Search over thickness of a film with (100) faces for a target ionisation energy in Li3AgBrCl3 (I4mm)

The aim here is to find the thickness of a film with (100) faces at which the ionisation energy of Li3AgBrCl3 (I4mm) reaches 6.374 eV within 0.030 eV, using PBE calculations in the unnamed plane-wave code. Runs are available at 5.2, 7.8, 10.3 and 12.9 Å and at no other settings, which means the setting in question can only be one of these.

Starting at 12.9 Å, the calculation gives 5.787 eV.

With the first run placed at an extreme setting and its result too low, the remaining choices all lay on one side of it. The search therefore continued with 10.3 Å, and the result there was 5.891 eV.

The result moved toward the target without reaching it, so the search goes on to 7.8 Å, where the value is 5.946 eV.

The last step went in the right direction but not far enough, so the next run goes further, to 5.2 Å, and gives 6.361 eV.

This satisfies the tolerance, and the search is complete.